At which strain along [1-100] under uniaxial stress does the mean nearest-neighbour distance of Ge2Bi2Te5 (R3m) come to 2.935 Å within 0.001 Å? This was determined from a series of LDA calculations performed with CP2K 2026.2. Runs are available at -1.5, -1, -0.5 and 0 % and at no other settings.

A calculation at 0 % gives a value of 2.950 Å. Because stretching a crystal usually moves its atoms apart, a result that is too high points towards -0.5 %. The calculation at that setting gives 2.945 Å. The last two values, joined by a straight line, point to about -1.50 %. Since -1.5 % is the closest available setting, it was used next and gives 2.935 Å. With the target of 2.935 Å now matched within the tolerance, the search ends after three runs.